**Adjusting the biaxial strain in the (0001) plane to reach a required volume per atom of ZnHgSeS (R3m)**

The aim is to find the biaxial strain in the (0001) plane that brings the volume per atom of ZnHgSeS (R3m) to 24.103 Å³, with a tolerance of 0.040 Å³. Runs were done with PBEsol in VASP 6.6.1. Runs can only be performed at the following settings: 0, +1, +2 and +3 %.

Starting at +3 %, the result is 24.688 Å³. The value so far is too high. Since stretching a crystal usually gives it more volume, the next run uses +2 %, which gives 24.392 Å³. The linear estimate based on the last two points is about +1.0 %. Since +1 % is the nearest setting that can be used, it was run next and yields 24.101 Å³. That lies within the tolerance, and no further runs were needed.

All runs described above are listed below in the order in which they were carried out.

| strain (%) | volume per atom (Å³) |
|---|---|
| 3 | 24.688 |
| 2 | 24.392 |
| 1 | 24.101 |